### Finding the strain along [11-20] under uniaxial stress at which Sr3P2O8 (R-3m) has a desired volume per atom

Using MACE 0.3.16 with MACE-MPA-0+D3(BJ), we searched for the strain along [11-20] under uniaxial stress that brought the volume per atom of Sr3P2O8 (R-3m) to 13.000 Å³, within a tolerance of 0.008 Å³. Only the settings -1, 0, +1 and +2 % were available for the calculations.

A first calculation was performed at 0 % and yielded 12.888 Å³. The next step followed from the fact that stretching a crystal usually gives it more volume. Given that the value so far was too low, +1 % was evaluated and produced 12.944 Å³. Drawing a straight line through the last two points gave an estimate of about +2.0 %. The nearest available setting was +2 %, which gave 13.005 Å³. The target of 13.000 Å³ was thus met within the tolerance, and no further runs were made.